The aim is to find, among 13 crystals of four elements, a crystal whose formation energy is within 0.0900 eV/atom of −2.1817 eV/atom. Each candidate is calculated in turn with PBEsol in VASP. From earlier calculations, the candidates have the following mean nearest-neighbour distances.

```
candidate    structure  mean nearest-neighbour distance (Å)
LiInPtSn         F-43m                               2.8490
Si2GeSnO8         Cmmm                               1.8250
GeSn2Te2S         P3m1                               2.8933
LiCdPO4           Pnma                               1.7264
Ba2ScNbO6        Fm-3m                               2.1838
Ti2NbMoS8         C2/m                               2.4106
Na4NiPdAs4        C2/m                               2.6342
CsRb6Na5O12       Pmm2                               2.0710
ZnCdW2O6            R3                               2.0245
Mg2GeS2O2           Cm                               2.0110
RbYCdN2           P222                               2.4734
Ga4As2PN          Ama2                               2.1478
Lu2YAlO6        P4/mmm                               2.2249
```

For crystals of four elements, earlier results indicate that the formation energy is mostly higher where the mean nearest-neighbour distance is larger. This guides the choice.

We start with Na4NiPdAs4, whose formation energy comes out as −0.3858 eV/atom.

Since the result is too high, we turn to a smaller mean nearest-neighbour distance and take Mg2GeS2O2 (2.0110 Å). It gives −1.5677 eV/atom.

This is too high, so a crystal with a smaller mean nearest-neighbour distance follows: Si2GeSnO8 (1.8250 Å), which gives −2.2079 eV/atom.

This result is within tolerance of the target, so this is the crystal sought.